### Finding the pressure that gives CSO (R3m) the wanted change in volume per atom

At what pressure does CSO (R3m) reach a change in volume per atom of -22.576 %, within 0.800 %? To find out, I run calculations with optPBE-vdW in VASP 6.6.1. The calculations can be set up at 2, 4, 6 and 8 GPa, and at no other settings.

The run at 8 GPa comes out at -31.229 %. The starting point was the extreme setting, and the value it produced was too low. Because no setting lies further out, the remaining candidates are all on one side. Running 4 GPa gives -22.957 %. The result is within the tolerance, so no further runs are needed. The search took two runs in total.